Finding the biaxial strain in the (0001) plane that gives LuAlO3 (R3c) the wanted band gap

Using HSE06@PBE in GPAW, we look for the biaxial strain in the (0001) plane at which the band gap of LuAlO3 (R3c) equals 6.887 eV to within 0.030 eV. Keep in mind that the geometries come from a PBEsol relaxation carried out beforehand. Keep in mind that calculations are available only at -0.8, 0, +0.8 and +1.6 %, so the answer has to be one of these settings.

We start at 0 % and obtain 7.059 eV. Since the result lies above the target and a single run shows no trend, we add a run at +0.8 %. It gives 6.873 eV. The target is met within the tolerance, and the search is complete. For the record, interpolation between the runs places exactly 6.887 eV near +0.740 %.